### Search over biaxial strain in its plane for a set band gap in GaInSe2 (single layer)

Target: a band gap of 1.572 eV for GaInSe2 (single layer), within 0.020 eV. The setting varied is biaxial strain in its plane, and each run uses rev-vdW-DF2 in VASP 6.6.1. The crystal structures had been relaxed beforehand with PBE. Runs can be performed only at -1.5, -0.75, 0, +0.75 and +1.5 %.

At 0 %, the first result is 1.344 eV. Too low, but a single run cannot show which way to go. A second run at +1.5 % gives 1.087 eV. A straight line through the last two runs reaches the target at about -1.33 %. The nearest available setting is -1.5 %, which gives 1.565 eV. This is within the tolerance, so the search ends.